The aim is the pressure at which CaAl2SnO6 (R32) has a volume per atom of 9.41 Å³, to within 0.03 Å³. Calculations use rigid-ion Morse in LAMMPS. The available settings are 0, 5, 10 and 15 GPa. No other setting can be run.

First, 0 GPa: the run gives 10.04 Å³. It is known that pressure lowers the volume per atom. Because the current value is too high, the next run used 10 GPa and obtained 9.59 Å³. A linear estimate puts the target at roughly 14.0 GPa, so the next run is at 15 GPa, the closest setting. It gives 9.40 Å³. This is within the tolerance. The search is complete after three runs.